## Matching a set band gap within a group of crystals that contain gallium

The search looks among 14 crystals that contain gallium for one with a band gap of 0.96 eV, within 0.20 eV. Each candidate is calculated in turn with G0W0@PBE in VASP. Structure relaxation was done earlier, with PBEsol.

Each candidate's mean atomic mass is known beforehand, as listed below.

| candidate | structure | mean atomic mass (u) |
|---|---|---|
| ScAl2GaO6 | P-3m1 | 26 |
| Al2GaBN4 | P3m1 | 24 |
| NbGaO4 | P-4m2 | 38 |
| AlGaIn2As4 | Cm | 78 |
| Al2GaB3N6 | P31m | 20 |
| YGa2InO6 | R3 | 44 |
| Sc5GaN6 | P-6m2 | 32 |
| AlGaB2N4 | P3m1 | 22 |
| GaP | R-3m | 50 |
| Al3Ga2InN6 | P3m1 | 35 |
| GaInP2N4O2 | P1 | 33 |
| Ga3InAs4 | P-4m2 | 78 |
| GaBPN | P3m1 | 31 |
| Y3GaN4 | P3m1 | 49 |

The search was guided by earlier results for crystals that contain gallium. In these, the band gap is mostly smaller where the mean atomic mass is higher.

The first candidate is GaInP2N4O2. Its band gap is 4.83 eV. The value is too high. The search moves to a higher mean atomic mass. AlGaIn2As4, with 78 u, gives 0.96 eV. The crystal meets the condition. The search took two runs.